For Sr2ZrSnO6 (I4/m), we look for the strain along [001] under uniaxial stress at which the minimum direct gap equals 4.124 eV within a tolerance of 0.009 eV. The answer is found by running LDA (VWN) calculations in FLEUR MaX-R8.1 at several settings. The calculations start from crystal structures that had previously been relaxed with PBEsol. Because runs are possible only at -1.6, -0.8, 0, +0.8 and +1.6 %, any setting outside this list lies beyond what the data set can address.

The search begins at 0 %, where the result is 4.037 eV. The result is too low, but one run cannot show which way the setting should change, so the next calculation is done at +1.6 %. It gives 3.958 eV. A straight line through the last two runs reaches the target at about -1.76 %. The nearest available setting is -1.6 %, and the run there gives 4.130 eV. The result falls within the tolerance around the target 4.124 eV, which ended the search after three runs.